## Which strain along [010] under uniaxial stress gives Pb2SeS (Pmm2) the desired minimum direct gap

We ask at which strain along [010] under uniaxial stress the minimum direct gap of Pb2SeS (Pmm2) reaches 0.470 eV, within 0.003 eV. PW91 calculations in Quantum ESPRESSO answer this. Calculations are available only at -3, -1.5, 0, +1.5 and +3 %.

Run one uses +3 % and gives 0.489 eV. The search began at an end of the available settings. That result exceeds the target. The next candidate is +1.5 %, on the only side left. It yields 0.480 eV. A linear estimate from the last two runs gives about -0.2 %. We run at 0 %, the closest setting, and obtain 0.463 eV. Between the neighbouring settings 0 % and +1.5 %, the result passes through the target of 0.470 eV. Neither setting is within the tolerance. The nearest result is 0.463 eV at 0 %. By linear interpolation, the target would be reached at about +0.6 %.